Locating the pressure at which InPd (CsCl type) attains a required change in volume per atom

At which pressure does the change in volume per atom of InPd (CsCl type) come to -5.476 % within 0.200 %? This was determined from a series of PBE calculations performed with Quantum ESPRESSO 7.5. Runs are available at 2.5, 5, 7.5 and 10 GPa and at no other settings.

The first run, at 2.5 GPa, gives -2.088 %. Since the first run was made at an extreme setting and the value obtained was too high, the remaining settings all lie on one side. Of these, 5 GPa is the next, and it gives -3.908 %. From the last two runs, a linear estimate puts the target at approximately 7.2 GPa. At 7.5 GPa, the closest available setting, the value is -5.501 %. As this falls within the tolerance, the search stops, having taken three runs in total.